Question: which of the 9 crystals that contain cadmium has a formation energy of -1.50 eV/atom, within 0.05 eV/atom? I calculate the formation energy with PBE in CP2K, one candidate at a time.

Known mean atomic mass of each candidate:

\begin{tabular}{lr}
\hline
candidate & mean atomic mass (u) \\
\hline
Mg3CdS4 (P-6m2) & 39.20 \\
ScCd2SbO6 (Fm-3m) & 48.75 \\
Ga2CdO4 (Cc) & 45.12 \\
Cd2HgTe2Se (I-4m2) & 126.60 \\
Mg2Cd2AgAu (P-6m2) & 96.38 \\
Cd4Se3S (Pm) & 89.83 \\
Cd2AsCl (R-3m) & 83.80 \\
CdSnTe3 (R3m) & 122.78 \\
CdHgPbSe3 (P-6) & 126.19 \\
\hline
\end{tabular}

Earlier results for crystals that contain cadmium show that those with a higher mean atomic mass mostly have a higher formation energy. I use this to choose the next candidate. For Cd2HgTe2Se, the first candidate, the formation energy is -0.41 eV/atom. The result is too high. Next is ScCd2SbO6, with a mean atomic mass of 48.75 u, which is lower. It gives -1.47 eV/atom. This is the crystal I was looking for, and the search ends after two runs.